For Si3N4 (P6_3/m), the strain along [0001] under uniaxial stress is varied until the volume per atom reaches 10.73 Å³, within 0.01 Å³. Each value comes from PBE in VASP 6.6.1. Settings available for runs: -1.6, -0.8, 0, +0.8 and +1.6 %. Intermediate values are not covered.

At 0 %, the calculation gives 10.62 Å³. Stretching a crystal usually gives it more volume. With the value so far too low, the search continues at +0.8 %, which yields 10.67 Å³. A straight line through the last two runs reaches the target at about +1.76 %. The nearest available setting is +1.6 %, which gives 10.73 Å³. This meets the target of 10.73 Å³ within tolerance, and the search ends after three runs in total.